The aim is to find the share of As replaced by P at which the Debye temperature of AlAs (zinc blende) reaches 446 K, to within 8 K. This is determined from calculations with PET-OMAD-S in UPET. Results can only be obtained for 0, 25, 50, 75 and 100 %.

The first run, at 25 %, gives 391 K. This lies below the target. To establish the direction, a second run is carried out at 0 %, which gives 367 K. A linear estimate from the last two runs puts the target at roughly 82 %. The closest setting available is 75 %, and it gives 464 K. On a linear estimate from the two latest runs, the target lies near 61 %. The nearest setting is 50 %, giving 422 K. The search ends without a match. Settings 50 % and 75 % are neighbours whose results bracket 446 K, yet both fall outside the tolerance. Of the two, 75 % comes closest at 464 K. Linear interpolation puts the target at roughly 64 %.